The task is to find the strain along [0001] under uniaxial stress at which MgZn3O4 (P3m1) has a minimum direct gap of 2.29 eV, within 0.01 eV. I use G0W0@PBEsol in VASP for the calculations. I took crystal structures that had already been relaxed with PBEsol. Runs are available at 0, +1.5, +3 and +4.5 % and at no other setting.

I begin with 0 %, which yields 2.54 eV.

Too high on the first run, at a setting that cannot be pushed further: so the remaining candidates all lie on one side. The next run uses +1.5 % and gives 2.48 eV.

The direction is right but the step was not large enough. I continue to +4.5 % and obtain 2.29 eV.

This meets the target of 2.29 eV within the tolerance, and the search stops.